This section identifies which of 10 crystals of three elements has a minimum direct gap of 5.7 eV, within 0.2 eV. We calculated candidates one by one with GLLB-SC in GPAW. The crystal structures had been relaxed beforehand with PBEsol. The known mean atomic mass of every candidate is listed below.

```
candidate	mean atomic mass (u)
MgSnO2 (R-3m)	43.75
MgSnO3 (R3c)	38.20
ZnCd3Te4 (P3m1)	114.13
Si4GeSn (Imm2)	50.61
CdPbSe2 (P3m1)	119.39
LiGaO2 (R-3m)	27.17
Ca3WO6 (R-3)	40.01
GaInN2 (R-3m)	53.14
ZnIn2Se4 (I-4)	87.27
YAl7N8 (Cmmm)	24.36
```

The choice of candidates followed a trend from earlier results for crystals of three elements. In these, the minimum direct gap mostly falls as the mean atomic mass rises. We began with MgSnO2, which gives 1.7 eV. To raise the result, we chose YAl7N8, whose mean atomic mass is lower (24.36 u). This gives 5.6 eV. Its value matches 5.7 eV within the tolerance, so this crystal is the one we looked for.